Determination of the strain along [100] under uniaxial stress required for a target transverse strain in Ga2O3 (C2/m)

The aim was to identify the strain along [100] under uniaxial stress at which Ga2O3 (C2/m) has a transverse strain of −0.61 %, within 0.06 %. To this end, PBE calculations were carried out with VASP 6.6.1. Only the settings -2, -1, +1 and +2 % could be sampled in the calculations.

The first calculation, performed at +1 %, yielded −0.30 %.

The value obtained so far was too high. Since a crystal that is stretched in one direction usually shrinks across it, the search moved to +2 %, which gave −0.60 %.

Agreement within the tolerance was thereby reached after two runs, and the search was ended.